The task is to find the strain along [0001] under uniaxial stress at which Co2NiSi6 (P-3m1) has a density of 4.917 g/cm³, within 0.006 g/cm³. I use PBE calculations in GPAW 26.7.0 for it. The available runs cover -2.4, -1.2, 0, +1.2 and +2.4 %, with nothing in between.

I start at 0 % and get 4.891 g/cm³. The value so far is too low. Since stretching a crystal usually lowers its density, I move to −1.2 %, which gives 4.920 g/cm³. That result is close enough to 4.917 g/cm³, and the search ends after two runs. Interpolating between the results, I estimate exactly 4.917 g/cm³ at about −1.08 %.